In this section I look among 13 crystals of space group C2/m for one whose effective hole mass is 1.539 mₑ, to within 0.100 mₑ. Each candidate was calculated in turn with LAK, using VASP. The atomic positions and cell shapes are those obtained by an earlier relaxation with PBEsol.

The table below gives the band gap for each candidate, as obtained in earlier calculations.

\begin{tabular}{lr}
\hline
candidate & band gap (eV) \\
\hline
LiCrS2 & 1.795 \\
CrH12IN4Cl2 & 3.079 \\
MgV2O6 & 2.965 \\
Mn3Se2S & 1.578 \\
Y2ScAlN4 & 0.915 \\
CdPb5S6 & 1.395 \\
CdPb5Te6 & 0.543 \\
Hf2Ti3O10 & 2.012 \\
Si3Ge2 & 0.955 \\
La8TeSe2SO8 & 2.653 \\
V2CdO6 & 2.998 \\
Y2ScGaN4 & 1.216 \\
YGaInN3 & 1.353 \\
\hline
\end{tabular}

My choice is guided by earlier results for crystals of space group C2/m, in which those with a larger band gap mostly also show a larger effective hole mass.

The first candidate is LiCrS2, with an effective hole mass of 0.738 mₑ.

Too low. The next choice is therefore MgV2O6, with a larger band gap of 2.965 eV. Its result is 3.289 mₑ.

On a linear estimate, the target corresponds to a band gap of about 2.162 eV. Among the candidates not yet tried, Hf2Ti3O10 is closest with 2.012 eV. Its result is 0.756 mₑ.

The straight line through the previous two points meets the target at a band gap near 2.307 eV. I chose La8TeSe2SO8, at 2.653 eV, as the nearest remaining candidate and found 0.859 mₑ.

In all, I made four runs in this search. On the evidence of those runs and of the rule by which candidates were chosen, the crystal I was seeking should have a band gap between 2.653 eV and 2.965 eV, but no candidate left untried lies in that interval. The closest value among my results was 0.859 mₑ, obtained for La8TeSe2SO8.